This search concerns H3Se2C4NO (P-1): which biaxial strain in the (100) plane gives a band gap of 0.393 eV, within 0.007 eV? Each run is an rVV10 calculation in the unnamed plane-wave code. The settings available for the runs are -0.8, 0, +0.8 and +1.6 %, and no others.

At 0 %, the first result is 0.443 eV.
Too high so far. To learn which way to move, we add a run at +0.8 %, which gives 0.396 eV.
That result is close enough to the target of 0.393 eV, and we stop after two runs.